Target: a minimum direct gap of 1.07 eV (tolerance 0.01 eV) for SnS2 (Fd-3m), adjusted through the shear strain between [001] and [110]. Method: LDA, FLEUR MaX-R8.1. All crystal structures were relaxed beforehand with r2SCAN. The computed settings are restricted to 0, +1.8, +3.6 and +5.4 %.

Starting at 0 %, the calculation gives 1.09 eV. A value that is too high at the very end of the range leaves only the settings on one side to be tried, and the search accordingly moved to +3.6 %, where the result was 0.95 eV.

The target is bracketed by the runs at 0 % and +3.6 %. A run at +1.8 %, between them, yields 1.03 eV. Between the adjacent settings 0 % and +1.8 % the result passes the target of 1.07 eV, but at neither setting is it within the tolerance. The best available setting is 0 % (1.09 eV). Interpolating linearly gives approximately +0.6 %.